A Young's modulus of 178 GPa, within 6 GPa, is the target for a search among 16 crystals that contain calcium. Each candidate is calculated in turn with WC in SIESTA.

For each candidate, the mean nearest-neighbour distance has been obtained in earlier calculations. The values are as follows.

| candidate | mean nearest-neighbour distance (Å) |
|---|---|
| CaMg2N2 (P-3m1) | 2.2207 |
| CaMg2As2 (P-3m1) | 2.7361 |
| CaAl2C2 (P2/m) | 2.0906 |
| Ca3AsN (Pm-3m) | 2.5505 |
| BaCa2PbSe (P4/mmm) | 3.0305 |
| SrCaPBr (P4/mmm) | 2.9326 |
| CaZn3O4 (Amm2) | 1.9774 |
| Ca3SbN (Pm-3m) | 2.6044 |
| CaPbF4 (R-3m) | 2.3790 |
| CaCuO2 (P4/mmm) | 2.0614 |
| SrCaPCl (P4/mmm) | 2.8581 |
| Ca6SbAsN2 (Fm-3m) | 2.5784 |
| CaMg2Bi2 (P-3m1) | 3.0088 |
| CaTl (CsCl type) | 3.3296 |
| CaFeO2 (P4/mmm) | 2.0487 |
| CaLiSb (P4/nmm) | 2.9458 |

For crystals that contain calcium, earlier results indicate that the Young's modulus is mostly lower where the mean nearest-neighbour distance is larger. Candidates are chosen accordingly.

The Young's modulus of Ca3SbN, taken first, comes out as 129 GPa. With the result too low, CaMg2N2 is calculated next, as its mean nearest-neighbour distance of 2.2207 Å is smaller. The value obtained is 181 GPa. This crystal is therefore the one sought, and the search ends after two runs.